### GeSiC2 (R3m): biaxial strain in the (0001) plane required for a target elastic constant C11

Search over the biaxial strain in the (0001) plane for GeSiC2 (R3m), target elastic constant C11 391.3 GPa, tolerance 4.0 GPa. Method PBEsol, program Quantum ESPRESSO. Available settings for the runs: 0, +0.8, +1.6 and +2.4 %. No other values can be run.

First run at 0 %: 426.2 GPa.
The starting setting was the end of the available range, and its value was too high. The search can move in one direction only. Next: +1.6 %, giving 383.9 GPa.
The results at 0 % and +1.6 % enclose the target. At +0.8 %, in between, the value is 404.9 GPa.
Search ended without a match. The results for +0.8 % and +1.6 %, which are neighbouring settings, lie on either side of 391.3 GPa, both outside tolerance. +1.6 % is closest at 383.9 GPa. Interpolated setting for the target: about +1.32 %.

Below is a list of each run from first to last.

```
strain (%)  C11 (GPa)
0               426.2
1.6             383.9
0.8             404.9
```